## Finding the pressure that gives BaF2 (fluorite) a chosen lattice thermal conductivity at 300 K

The question is this. At which pressure does the lattice thermal conductivity at 300 K of BaF2 (fluorite) reach 7.41 W/(m K), within 0.60 W/(m K)? We answer it with calculations using PET-OMAD-S+D3(BJ) in UPET. Not every setting can be computed. The runs are limited to 0, 2, 4, 6 and 8 GPa.

At 4 GPa, the starting point, the value comes out as 14.25 W/(m K). That is too high. One run does not show which way to go, so a second run follows at 2 GPa. It gives 10.51 W/(m K). From the last two points, a straight line predicts the target at roughly 0.3 GPa. At 0 GPa, the nearest available setting, we get 7.14 W/(m K). This meets the target of 7.41 W/(m K) within the tolerance. The search took three runs.